## BaSnO3 (cubic perovskite): the biaxial strain in the (111) plane at which a target density is reached

Sought is the biaxial strain in the (111) plane at which BaSnO3 (cubic perovskite) has a density of 6.85 g/cm³ (within 0.02 g/cm³). Calculations with PET-MAD-S 1.6 in UPET are used for this. Only the settings -1.5, 0, +1.5 and +3 % can be used for the runs.

First, 0 % is tried. This gives 7.16 g/cm³. Because stretching a crystal usually lowers its density, a value that is too high indicates on which side the next setting should lie. The setting +1.5 % was taken and yielded 7.01 g/cm³.

The linear estimate from the last two runs is about +3.1 %. At +3 %, the closest setting available, 6.86 g/cm³ is obtained. The search ends at +3 %, where 6.86 g/cm³ is obtained, after three runs.

The runs are summarised below in the order in which they were made.

| strain (%) | density (g/cm³) |
|---|---|
| 0 | 7.16 |
| 1.5 | 7.01 |
| 3 | 6.86 |